Search over pressure for a target lattice parameter c of TaNbN2 (Pmm2)

The aim is to find the pressure at which TaNbN2 (Pmm2) has a lattice parameter c of 4.9856 Å to within 0.0030 Å. Each run is an LDA calculation in GPAW 26.7.0. Only 0, 5, 10 and 15 GPa can be used as settings for the runs.

Starting from 0 GPa gives 5.0338 Å. Because pressure usually shortens the lattice parameters, a value that is too high points to 5 GPa as the next setting. That run gives 5.0099 Å.

A straight line through the two latest results crosses the target at roughly 10.1 GPa. With 10 GPa as the nearest available setting, the run gives 4.9873 Å. This meets the target within the tolerance, which ends the search.

All runs described above are listed below in the order they were made.

```
pressure (GPa),c (Å)
0,5.0338
5,5.0099
10,4.9873
```